To find out which biaxial strain in the (010) plane brought the mean nearest-neighbour distance of Ti2NbN3 (Immm) to 2.1143 Å (within 0.0030 Å), I did a series of calculations in SIESTA 5.4.2 with optB88-vdW. The calculations could only be run at -3, -2, -1 and 0 %.

Starting at −2 %, I got 2.0960 Å.
Since stretching a crystal usually moves its atoms apart and the current value was too low, the next run went to 0 %. That run gave 2.1308 Å.
Drawing a straight line through the last two results put the target at roughly −0.9 %, so I ran the closest available setting, −1 %. It gave 2.1141 Å.
That was within the tolerance of the target, so the search stopped there.

Below is the full list of runs, in the same order as they were made.

```
strain (%)  mean nearest-neighbour distance (Å)
−2                                       2.0960
0                                        2.1308
−1                                       2.1141
```